## Matching a required band gap within crystals of two elements

A band gap of 3.3 eV, to within 0.2 eV, is sought among 10 crystals of two elements. One candidate at a time is calculated with LDA in Quantum ESPRESSO. All crystal structures had first been relaxed with PBE before the values were calculated.

Each candidate is listed with its mean atomic mass, which is known beforehand.

| candidate | structure | mean atomic mass (u) |
|---|---|---|
| AlW | WC type | 105 |
| Hf3N4 | I-43d | 84 |
| Co2Rh | Immm | 74 |
| NaH | rock salt | 12 |
| TaW2 | Fmmm | 183 |
| SiO2 | C2 | 20 |
| Al2O3 | R-3 | 20 |
| SiGe | R-3m | 50 |
| LiCl | wurtzite | 21 |
| Al4Ni3 | C2/m | 41 |

The choice is guided by earlier results for crystals of two elements, in which the band gap is mostly smaller where the mean atomic mass is higher.

The search is begun with Al4Ni3, for which 0.0 eV is obtained. Since the result is too low, a lower mean atomic mass is required. The candidate NaH (12 u) gives 3.4 eV. This is the crystal that was sought, and the search ends after two runs.